How I picked one of the crystals that contain gallium for its maximum zone-centre phonon frequency without LO shift

I wanted to find, among 9 crystals that contain gallium, one with a maximum zone-centre phonon frequency without LO shift of 265.93 cm⁻¹ give or take 20.00 cm⁻¹. Each candidate was calculated in turn with PET-MAD-S 1.6+D3(BJ) in UPET.

Earlier calculations give the mean nearest-neighbour distance of each candidate, listed in the table below.

| candidate | structure | mean nearest-neighbour distance (Å) |
|---|---|---|
| Ga4Te2SeS | P3m1 | 2.48 |
| GaCuTeS | R3m | 2.34 |
| YSc2GaN4 | R3m | 2.23 |
| GaTe | C2/m | 2.54 |
| AlGa4Sb5 | I-4 | 2.65 |
| Sc2Al2GaN5 | C2/m | 2.05 |
| GaCuBr2Cl2 | Cm | 2.40 |
| Ga2In2TeSe3 | Pm | 2.53 |
| Al3Ga2As5 | R3m | 2.44 |

In earlier results for crystals that contain gallium, the ones with a larger mean nearest-neighbour distance mostly had a lower maximum zone-centre phonon frequency without LO shift, which is what I used here. For Al3Ga2As5, my first candidate, the maximum zone-centre phonon frequency without LO shift is 391.95 cm⁻¹. With the value too high, the next candidate is Ga2In2TeSe3, with a larger mean nearest-neighbour distance (2.53 Å). It yields 258.58 cm⁻¹. This crystal is the one I was searching for.